## Determination of the thickness of a film with (111) faces at which Al3Co (Cu3Au type) attains a prescribed density of states near the Fermi level

Calculations with LDA, performed in GPAW, are used to find the thickness of a film with (111) faces that brings the density of states near the Fermi level of Al3Co (Cu3Au type) to 0.75 states/eV per atom within 0.01 states/eV per atom. The settings accessible to the calculations are restricted to 4.3, 6.5, 8.6 and 10.8 Å.

A first run at 6.5 Å gives 0.64 states/eV per atom. With the value too low and the direction of change not yet known, a second setting, 10.8 Å, is tried. This gives 0.47 states/eV per atom. The result moved away from the target, and the search is continued in the opposite direction at 4.3 Å, where 0.75 states/eV per atom is obtained. This is within the tolerance of the target, 0.75 states/eV per atom, and the search was ended after three runs.